### Tuning the strain normal to the plane of Sr2NbRuO6 (I4/m) by biaxial strain in the (001) plane

The biaxial strain in the (001) plane is sought at which the strain normal to the plane of Sr2NbRuO6 (I4/m) comes to 0.72 %, within 0.10 %. The strain normal to the plane is calculated with MACE-MPA-0 in MACE 0.3.16. Restriction: the setting is limited to -1.5, -0.75, +0.75 and +1.5 %.

First result, at -1.5 %, is 1.47 %. Result so far: too high. Known relation: a crystal that is stretched in a plane usually gets thinner across it. Next setting accordingly: -0.75 %. Value: 0.71 %. The result lies within the tolerance around the target 0.72 %. The search stops after two runs. Exact value 0.72 %: at about -0.760 %, by interpolation between runs.